## Which pressure sets the Fermi velocity of W2SiC (R-3m) to a given value

Target: Fermi velocity of W2SiC (R-3m) equal to 5.353 ×10⁵ m/s within 0.004 ×10⁵ m/s, varying pressure. Method r2SCAN, code unnamed. Only 0, 1.5, 3 and 4.5 GPa can be run, and nothing in between.

At 0 GPa the result is 5.267 ×10⁵ m/s. Result of the first run is too low, and it was taken at the outermost setting. The search therefore continues on the only side left, with 3 GPa, giving 5.327 ×10⁵ m/s.

From a linear estimate the target lies at about 4.3 GPa, so next is 4.5 GPa, the closest available. It gives 5.351 ×10⁵ m/s. The target was 5.353 ×10⁵ m/s, and this result is within the tolerance, which ends the search.

For reference, here are the runs in the sequence they were done.

\begin{tabular}{lr}
\hline
pressure (GPa) & mean Fermi velocity (×10⁵ m/s) \\
\hline
0 & 5.267 \\
3 & 5.327 \\
4.5 & 5.351 \\
\hline
\end{tabular}